**The mean nearest-neighbour distance of crystals that contain oxygen: a targeted search**

This page records a search among 15 crystals that contain oxygen for a mean nearest-neighbour distance of 2.072 Å (tolerance 0.020 Å). Each candidate was calculated individually with RPBE as implemented in GPAW.

The known mean atomic masses of the candidates are as follows.

| candidate | mean atomic mass (u) |
|---|---|
| SiGe3O8 (Cmmm) | 31 |
| Ba2SnPbO6 (Fm-3m) | 70 |
| BaTiO3 (cubic perovskite) | 47 |
| GeSnO4 (Cmmm) | 43 |
| MgTiO3 (cubic perovskite) | 24 |
| HfSiO4 (F-43m) | 45 |
| TiO2 (P3_221) | 27 |
| LaAl2BiO6 (Fm-3m) | 50 |
| AlGaCu2O4 (P-3m1) | 36 |
| Ta2O5 (Cmmm) | 63 |
| Y2SO2 (P-3m1) | 48 |
| SiO2 (C222_1) | 20 |
| LaScAl2O6 (Fm-3m) | 33 |
| HfO2 (rutile) | 70 |
| ZrAlAg2BO6 (R3m) | 40 |

Earlier results for crystals that contain oxygen show that those with a higher mean atomic mass mostly have a larger mean nearest-neighbour distance. This tendency guides the choice of the next candidate. Starting with TiO2, the result is 1.834 Å. The value lies below the target. GeSnO4, whose mean atomic mass is higher at 43 u, is therefore calculated next and gives 1.967 Å. The last two results define a straight line. It reaches the target at a mean atomic mass of about 56 u. Among those left, LaAl2BiO6 is closest, at 50 u, and gives 2.078 Å. This crystal meets the target within the tolerance and is the one sought.